## Search among crystals that contain magnesium for a target minimum direct gap

This search runs through 15 crystals that contain magnesium one at a time, calculating the minimum direct gap with PBE in VASP 6.6.1, until one gives 2.697 eV within 0.080 eV. Known beforehand for all candidates is the mean atomic mass, given here:

```
candidate   structure  mean atomic mass (u)
Mg3ZnO4          P2/m                    25
MgZnSe2          R-3m                    62
Mg2HgTe2Se      I-4m2                    97
Mg3B2S6          Pnnm                    26
Mg4ZnS5          I4/m                    32
MgCdSn2O4        Imm2                    55
MgWO4        I4_1/amd                    45
MgGe2PbN4          Cm                    54
Mg4Te3Se         P3m1                    70
Mg3Cd5Te8        Amm2                   103
Mg2SeS         Pmn2_1                    40
MgCd4S5           R3m                    63
Mg3PbS4           R3m                    51
MgCd2SeS2        Imm2                    65
Mg4Zn3O7          R3m                    29
```

The choice of the next candidate follows a trend from earlier results for crystals that contain magnesium: where the mean atomic mass is higher, the minimum direct gap is mostly smaller.

For MgCd2SeS2, the first candidate, the minimum direct gap is 1.356 eV.

This is too low, so the next candidate has a lower mean atomic mass: Mg4ZnS5, with 32 u. It gives 2.133 eV.

The value is too low. The candidate Mg3ZnO4 has a lower mean atomic mass, 25 u, and its result is 2.689 eV.

The crystal meets the criterion, so no further candidate is needed. Total: three runs.